Finding the biaxial strain in the (0001) plane at which the in-plane stress of Cd2PI (R3m) is 0.59 GPa, within 0.20 GPa, took several PBEsol calculations in GPAW 26.7.0, which I describe below. The settings open to us are -1.5, -0.75, +0.75 and +1.5 %, and no other values can be run.

To begin with I tried -0.75 %, which gave -0.78 GPa.
Since the value was too low and more stretching needs more tensile stress, the sensible next step was +0.75 %. It gave 0.72 GPa.
Since this lies within the tolerance, the search was complete after two runs.
Interpolating between the runs, exactly 0.59 GPa would be reached at about +0.620 %.